Screening crystals that contain nitrogen for a chosen minimum direct gap

With PBE0@PBE in GPAW 26.7.0, the minimum direct gap of 15 crystals that contain nitrogen is calculated in turn to find one within 0.2 eV of 2.6 eV. Relaxation of the structures was done separately, with r2SCAN.

The candidates and their known mean atomic mass are as follows:

\begin{tabular}{lr}
\hline
candidate & mean atomic mass (u) \\
\hline
Ge3N4 (P6\_3/m) & 39 \\
Zn4Si3GeN8 (P-4) & 33 \\
AlIn2N3 (I-4m2) & 50 \\
HfSi2N4 (Imma) & 42 \\
YGa5N6 (P-3m1) & 43 \\
NaN3 (R-3m) & 16 \\
SnH5CI3N2 (Amm2) & 45 \\
MgGeN2 (R-3m) & 31 \\
Ga3InN4 (P6\_3mc) & 48 \\
LiNO3 (R-3c) & 14 \\
AgNO3 (R3m) & 34 \\
NaCNO (R3m) & 16 \\
AgCNO (R3m) & 37 \\
KNO3 (R3m) & 20 \\
NaNbN2 (R-3m) & 36 \\
\hline
\end{tabular}

Among crystals that contain nitrogen, a higher mean atomic mass mostly goes with lower values of minimum direct gap, according to earlier results. The search uses this.

The first candidate is KNO3, with a minimum direct gap of 6.0 eV. This is more than the target, which points toward a higher mean atomic mass. YGa5N6, with 43 u, gives 2.8 eV. This crystal is the one looked for, found after two runs.